We seek the biaxial strain in the (010) plane at which the density of states near the Fermi level of TiTaSi2 (P-6m2) comes to 0.48 states/eV per atom, within 0.01 states/eV per atom. Each run is a calculation with PBEsol in GPAW 26.7.0. The settings open to calculation are -3.6, -2.4, -1.2 and 0 %.

Starting at 0 %, we obtain 0.42 states/eV per atom. The opening run sat at one end of the range of settings. Its value is too low. This leaves only the settings on one side. The search continues with −1.2 %, which yields 0.48 states/eV per atom. The tolerance is satisfied. The search therefore ends.